### Screening crystals of space group C2/m for a target minimum direct gap

Among 15 crystals of space group C2/m, one with a minimum direct gap of 1.411 eV, within 0.100 eV, is sought. Calculations use PBEsol in Quantum ESPRESSO, one candidate per run.

Earlier calculations provide the following formation energies for the candidates.

```
candidate   formation energy (eV/atom)
Li5NbO5                          -2.34
InSbOF5                          -2.09
Mg3ZnS4                          -1.25
Mg3ZnSe4                         -1.03
La2YAg3O6                        -2.23
YScIn2N4                         -0.90
LaTaSn2O6                        -2.34
YSc3In2N6                        -1.25
SiGeO4                           -2.26
Pb2OF5                           -1.83
SrCa3O4                          -2.98
GaInS3                           -0.63
Na3In2CoO6                       -1.55
Mg3ZnO4                          -2.44
Mg5ZnSe6                         -1.11
```

In earlier results for crystals of space group C2/m, the formation energy and the minimum direct gap mostly move in opposite directions. A candidate with a higher formation energy is therefore expected to have a smaller minimum direct gap. YSc3In2N6 is calculated first and gives 0.657 eV. To raise the value, Na3In2CoO6 (formation energy -1.55 eV/atom, so lower) is tried: 1.357 eV. This is close enough to 1.411 eV. The crystal sought has been found after two runs.